## The estimated Vickers hardness of crystals with the wurtzite structure: looking for a match

The task is to find, among 12 crystals with the wurtzite structure, one whose estimated Vickers hardness equals 16 GPa to within 1 GPa. Candidates are calculated one after another with PET-OMAD-S, using UPET.

Previous calculations have established the formation energy of all the candidates, which are summarised in the table below.

| candidate | formation energy (eV/atom) |
|---|---|
| BP | -0.428 |
| SnC | 0.752 |
| GaN | -0.611 |
| SiC | -0.268 |
| SiSn | 0.141 |
| GeSn | 0.037 |
| GaSb | -0.121 |
| AlSb | -0.115 |
| GaP | -0.397 |
| BN | -1.368 |
| BAs | -0.012 |
| InSb | -0.072 |

For crystals with the wurtzite structure, earlier work suggests a general tendency: where the formation energy is higher, the estimated Vickers hardness is mostly lower. The search makes use of this. The first calculation, for GeSn, yields 4 GPa. The last result lies below the target, which points to a crystal with a lower formation energy. GaP, at -0.397 eV/atom, produces 7 GPa. The result falls short of the target, and the search turns to a lower formation energy. The choice is GaN, at -0.611 eV/atom, which yields 15 GPa. This crystal is therefore the one sought, and the search ends here.